This entry documents a search for the biaxial strain in the (001) plane at which Na2Sb2TeSe3 (Pm) attains a volume per atom of 26.3 Å³ (tolerance 0.1 Å³), using PBE+D3(BJ) in SIESTA. Results exist for the settings -3, -2, -1 and 0 % only. Intermediate settings were not computed.

The first run, at -3 %, gives 25.9 Å³. As stretching a crystal usually gives it more volume, and the value obtained so far was too low, the search continued with -1 %. The result was 26.5 Å³. A linear estimate from the last two results places the target near -1.7 %. The closest setting, -2 %, gives 26.2 Å³. The result is close enough to 26.3 Å³, so no further runs are needed. The search took three runs.